Biaxial strain in the (001) plane as a means of adjusting the volume per atom of LiLa2TaO6 (P2_1/c)

Calculations with PET-MAD-S 1.6 in UPET were used to find the biaxial strain in the (001) plane at which LiLa2TaO6 (P2_1/c) has a volume per atom of 12.95 Å³, within 0.03 Å³. The calculations are limited to -2, -1, 0, +1 and +2 %.

We started at −1 % and obtained 12.65 Å³. So far the result is too low. It is known that stretching a crystal usually gives it more volume. The search therefore moves to 0 %. There the value is 12.78 Å³.

A linear estimate from the last two runs places the target near +1.3 %. We used the nearest available setting, +1 %, and obtained 12.93 Å³. With 12.93 Å³ at +1 %, the target was reached.